This search looks for the biaxial strain in its plane that gives ZrHfSe2S2 (single layer) a minimum direct gap of 0.58 eV, within 0.02 eV. Each run is a calculation with PBE in Quantum ESPRESSO 7.5. The calculations could be run only at -1.5, -0.75, 0, +0.75 and +1.5 %.

We start at 0 %. The result is 0.76 eV. That is too high. A single run does not show which way to go, so a second run follows at -0.75 %. It gives 0.67 eV. The last two runs define a straight line. It hits the target at roughly -1.50 %. At -1.5 %, the nearest setting, the value is 0.57 eV. This result is close enough to the target of 0.58 eV. The search is over after three runs.

For reference, the following table collects each run from the text in its original order.

```
strain (%)  minimum direct gap (eV)
0                              0.76
-0.75                          0.67
-1.5                           0.57
```